## Finding the biaxial strain in its plane that gives SnPbO2 (single layer) the wanted minimum direct gap

At what biaxial strain in its plane does SnPbO2 (single layer) reach a minimum direct gap of 3.947 eV, within 0.020 eV? To find out, I run calculations with PBE0@PBE in GPAW. Before these calculations, all structures were relaxed with PBE. For reference, the settings that can be run are 0, +1, +2 and +4 %. Values in between cannot be computed directly.

The run at 0 % comes out at 4.125 eV. The starting point was the extreme setting, and the value it produced was too high. Because no setting lies further out, the remaining candidates are all on one side. Running +1 % gives 4.026 eV. The straight line through the two latest points crosses the target at roughly +1.8 %. At +2 %, the nearest setting, the value is 3.936 eV. That is close enough to the target of 3.947 eV, and the search stops after three runs.